SrIn2P2 (P6_3/mmc): which strain along [0001] under uniaxial stress gives a mean nearest-neighbour distance of 2.700 Å, to within 0.001 Å? Calculations with PBEsol in VASP should answer this. Calculations are limited to the settings -3, -1.5, 0, +1.5 and +3 %.

First run at 0 %: 2.705 Å.

As the value is too high and stretching a crystal usually moves its atoms apart, the search moves to -1.5 %. This gives 2.700 Å. That meets the target of 2.700 Å within tolerance. No further runs needed.